Runs with HSE06 in Quantum ESPRESSO 7.5 are used to find the biaxial strain in its plane that brings the electron affinity of MgAl2H8 (single layer) to 2.78 eV, within 0.01 eV. These calculations use structures previously relaxed with r2SCAN. Calculations are available only at 0, +0.5, +1 and +1.5 %.

At 0 %, the first run gives 2.69 eV. Too low at the end of the range: the first run leaves only one side to search. Running +0.5 % next gives 2.74 eV.

A linear estimate from the last two runs puts the target near +0.90 %. The closest available setting is +1 %, which gives 2.78 eV. That is close enough to 2.78 eV. The search needed three runs in all.